### Finding the pressure at which KBiO2 (R-3m) reaches a target mean nearest-neighbour distance

At which pressure does the mean nearest-neighbour distance of KBiO2 (R-3m) reach 2.5001 Å, within 0.0030 Å? Calculations with PET-OMat-S in UPET should answer this. The available settings are 0, 2.5, 5 and 7.5 GPa, and no others.

The search begins at 0 GPa, with a result of 2.5429 Å. The value so far is too high. Since pressure usually brings the atoms closer together, the next setting to try is 5 GPa. It gives 2.4989 Å. This meets the target, and we stop.